We want the change in volume per atom of ScAlIn4N6 (P3m1) to come to -5.80 %, within 0.40 %, by changing the pressure. Calculations with PBEsol in Quantum ESPRESSO 7.5 show when it does. Only the settings 5, 10, 15 and 20 GPa are available for runs.

We start at 20 GPa and get -10.26 %.

The first result, taken at an end of the range, was too low. That leaves settings on one side only, so we go on with 10 GPa, which yields -5.83 %. The result is within the tolerance, so no more runs are needed. The search took two runs.